**The hunt for a set Young's modulus among crystals that contain germanium**

Among 10 crystals that contain germanium, the aim is one with a Young's modulus of 75 GPa, give or take 7 GPa. The Young's modulus is calculated with MACE-MPA-0 in MACE for one candidate after another. As a starting point, here is the volume per atom of each candidate from earlier calculations.

```
candidate      structure  volume per atom (Å³)
Hf2Ti4SiGeO16       I222                 11.84
CdSiGeSnO7            P1                 12.89
HfGeO4            P2_1/c                 11.12
HfGeO4                Pc                 10.71
Hf2GeN4               Pm                 14.96
Co5Si3Ge2           P2/m                 11.09
SrGaGeH             P3m1                 19.18
GeSnPb7C7           P3m1                 19.99
NbGe2               Fddd                 16.40
Si2GeSnC              Cm                 18.43
```

Guided by earlier results for crystals that contain germanium, the search relies on the finding that those with a larger volume per atom mostly show a lower Young's modulus.

1. First up is CdSiGeSnO7, with a result of 141 GPa.
2. Since the value is above the target, Hf2GeN4 follows, its volume per atom of 14.96 Å³ being larger. It returns 98 GPa.
3. The last two points suggest, along a straight line, a volume per atom near 16.07 Å³. Among those left, NbGe2 is closest at 16.40 Å³, and its result is 277 GPa.
4. Here NbGe2 goes the wrong way, which shows that volume per atom is not the whole story. The search continues. Since the value is above the target, GeSnPb7C7 follows, its volume per atom of 19.99 Å³ being larger. It returns 43 GPa.
5. A linear estimate aims at a volume per atom of about 19.50 Å³, and SrGaGeH, at 19.18 Å³, is the nearest candidate remaining. It gives 79 GPa.

That matches the target of 75 GPa, so this crystal is the one sought.